At which biaxial strain in the (0001) plane does the density of Al4C3 (R-3m) reach 2.928 g/cm³, within 0.005 g/cm³? We answer this with PBE calculations in VASP. Only the settings -1, -0.5, 0, +0.5 and +1 % are available for runs.

The search begins at +1 %, with a result of 2.881 g/cm³. Because stretching a crystal usually lowers its density, a result that is too low points to 0 % as the next setting. That run gives 2.931 g/cm³. This lies within the tolerance of the target, so the search ends here.